Matching a target elastic constant C11 within crystals of four elements

I look for an elastic constant C11 of 430.06 GPa, within 20.00 GPa, among 14 crystals of four elements. Each candidate is calculated separately with PET-OMAD-S in UPET.

The formation energy of every candidate is already known from earlier calculations. I list them here.

```
candidate    structure  formation energy (eV/atom)
Al2GaAs2N         P3m1                      -0.374
KSn2AsBr2        P-6m2                      -0.768
Al3Ga2BAs6        P3m1                      -0.202
Li2Cd4AuPt         R3m                      -0.307
Ga2In4Sb5As       P3m1                      -0.090
MgZnAgSn         F-43m                      -0.025
Mg2Cd6Se5S3        R3m                      -0.697
Zr2NbCN2          I4mm                      -1.417
Al4SbAsN2        P-42m                      -0.469
Mg2HgTe2Se       I-4m2                      -0.700
CaZrPN             R3m                      -1.377
Mg2Zn2CdTe5      I-4m2                      -0.557
Hf2TiNb2N5        I4mm                      -1.645
Hf5NbAl2C4        P3m1                      -0.808
```

I rely on a trend seen in earlier results for crystals of four elements: a higher formation energy usually means a lower elastic constant C11.

1. Mg2Cd6Se5S3 comes first. It gives 114.30 GPa.
2. Too low a result was obtained, and the next candidate, Hf2TiNb2N5, was picked for its lower formation energy of -1.645 eV/atom. Its result is 484.83 GPa.
3. Linear estimate: the target lies near a formation energy of -1.505 eV/atom. The closest remaining candidate is Zr2NbCN2 (-1.417 eV/atom), which gives 429.12 GPa.

This crystal meets the target. Done after three runs.